The density of states near the Fermi level of 12 crystals that contain tungsten is calculated one by one with PBE in CP2K until one comes within 0.02 states/eV per atom of 0.51 states/eV per atom. All structures used here had first been relaxed with LDA. Each candidate's mean atomic mass is known beforehand and is shown in the following table.

```
candidate  structure  mean atomic mass (u)
NbWMo           Fmm2                124.23
TaW             Cmmm                182.39
HfTiW2Si4       Pmm2                 88.30
Al2W            Cmmm                 79.27
WMoC2S2           Cm                 61.32
Ta3WN4         P-3m1                 97.84
RuWN2           P3m1                 78.23
WMo3N4         P-3m1                 65.96
TaW2N3         P-6m2                 98.44
W2Mo            Cmme                154.54
CrWSi4          Cmmm                 58.03
WMoSi4          C2/m                 65.36
```

For crystals that contain tungsten, earlier results indicate that the mean atomic mass and the density of states near the Fermi level tend to rise together: a higher mean atomic mass mostly means a higher density of states near the Fermi level. The choice of candidates follows this.

Ta3WN4 is calculated first. Its density of states near the Fermi level is 0.24 states/eV per atom. The result lies below the target. The next candidate therefore has a higher mean atomic mass: TaW, at 182.39 u, which gives 0.69 states/eV per atom. According to a straight line through the last two results, a mean atomic mass of about 148.57 u should meet the target. The closest of the remaining crystals is W2Mo, with 154.54 u, which gives 0.52 states/eV per atom. The search ends here, as this crystal is the one that was looked for.